Finding the biaxial strain in the (001) plane that gives Na2S (antifluorite) a chosen in-plane stress

We want the in-plane stress of Na2S (antifluorite) at -1.31 GPa, within 0.10 GPa. Calculations with PET-OMAD-S in UPET 0.3.1 tell us which biaxial strain in the (001) plane achieves this. We restrict the search to -2, -1, +1 and +2 %, since these are the only settings at which a run is possible.

At +2 %, our first run yields 1.13 GPa.

The value so far is too high. Since more stretching needs more tensile stress, we move to -1 %, which gives -0.59 GPa.

A straight line through the last two runs reaches the target at about -2.3 %. The nearest available setting is -2 %, which gives -1.24 GPa.

The result matches -1.31 GPa within the tolerance, which ends the search.